This search looked for a crystal among 11 crystals of space group Pmm2 that contain oxygen whose density of states near the Fermi level was 0.251 states/eV per atom to within 0.007 states/eV per atom. Each candidate was calculated separately with r2SCAN in VASP.

The following values of mean nearest-neighbour distance, one per candidate, came from earlier calculations.

```
candidate   mean nearest-neighbour distance (Å)
K2Al2TeSO2                                2.198
KGaTeO                                    2.321
Ba2HgGeO5                                 2.122
K2NbBiO6                                  2.150
K2In2TeSO2                                2.376
LiNb2AlO6                                 1.848
TlMo2BiO6                                 2.105
RuPbBi2O6                                 2.070
Cr2TlBiO6                                 1.967
K2Ga2TeSO2                                2.235
TiTaSn2O6                                 1.991
```

In earlier results for crystals of space group Pmm2 that contain oxygen, a lower density of states near the Fermi level was mostly found where the mean nearest-neighbour distance was larger. This trend guided the search.

The search began with Ba2HgGeO5, whose density of states near the Fermi level came out as 0.136 states/eV per atom. Being too low, the value called for a crystal with a smaller mean nearest-neighbour distance. LiNb2AlO6, at 1.848 Å, was chosen and gave 0.342 states/eV per atom. A straight line through the last two results gave about 1.969 Å for the mean nearest-neighbour distance at the target. The candidate left closest to this was Cr2TlBiO6, at 1.967 Å, and it gave 0.338 states/eV per atom. To bring the value down toward the target, TlMo2BiO6 was taken next for its larger mean nearest-neighbour distance of 2.105 Å. The result was 0.256 states/eV per atom. The tolerance was met with this crystal, and the search ended.